Which pressure gives HgCdSe2 (P3m1) a maximum zone-centre phonon frequency without LO shift of 165.26 cm⁻¹, allowing 1.00 cm⁻¹? The answer comes from calculations with MACE-MPA-0, run in MACE 0.3.16. Runs can only be done at 0, 1, 2, 3 and 4 GPa. Nothing in between is available.

At 0 GPa, the first calculation yields 160.35 cm⁻¹. Run 1 was at an end of the available range. The value was too low. The search continues on the one remaining side. Setting 2 GPa gives 171.50 cm⁻¹.

A straight line through the two latest runs crosses the target at about 0.9 GPa. The run at 1 GPa, nearest to this, gives 165.79 cm⁻¹. This meets the target: at 1 GPa, the value is 165.79 cm⁻¹.